# Selection among crystals that contain lead by maximum zone-centre phonon frequency without LO shift

The aim is to find, among 15 crystals that contain lead, a crystal whose maximum zone-centre phonon frequency without LO shift equals 123 cm⁻¹ to within 8 cm⁻¹. Candidates are evaluated successively by r2SCAN calculations with GPAW 26.7.0. Earlier calculations provide the mean nearest-neighbour distance for every candidate, as summarised in the following table.

\begin{tabular}{lr}
\hline
candidate & mean nearest-neighbour distance (Å) \\
\hline
Cd2Pb (antifluorite) & 3.0354 \\
YPb3 (Cu3Au type) & 3.4310 \\
Rb2PbCl6 (Fm-3m) & 2.7775 \\
Mg2Pb (antifluorite) & 2.9559 \\
ZnPbP2 (I-42d) & 2.4352 \\
IrPb (P6/mmm) & 2.8053 \\
Ge3Pb (P-4m2) & 2.5582 \\
Au2Pb (cubic Laves) & 3.0171 \\
NaPb (P4/mmm) & 3.3303 \\
Pb3Se2S (P-3m1) & 3.0385 \\
BaAlPb (P-6m2) & 3.0850 \\
Pb2TeSe (P3m1) & 3.0015 \\
Sn2PbS3 (P-3m1) & 2.9179 \\
Pb2SeS (P3m1) & 2.8859 \\
In2Pb (antifluorite) & 3.1610 \\
\hline
\end{tabular}

As earlier results for crystals that contain lead show, candidates whose mean nearest-neighbour distance is larger usually have a maximum zone-centre phonon frequency without LO shift that is lower. The search is steered by this trend.

For the first candidate, IrPb, the calculation yields 169 cm⁻¹. With the result too high, Mg2Pb is selected for its larger mean nearest-neighbour distance (2.9559 Å). Its calculated value is 221 cm⁻¹. The result for Mg2Pb moved away from the target, contrary to the rule of thumb, indicating that the mean nearest-neighbour distance is not the only factor. The search continues. With the result too high, NaPb is selected for its larger mean nearest-neighbour distance (3.3303 Å). Its calculated value is 158 cm⁻¹. The value lies above the target. The next candidate, YPb3, has a larger mean nearest-neighbour distance of 3.4310 Å and gives 118 cm⁻¹. Its result meets the target of 123 cm⁻¹, so this is the crystal that was looked for.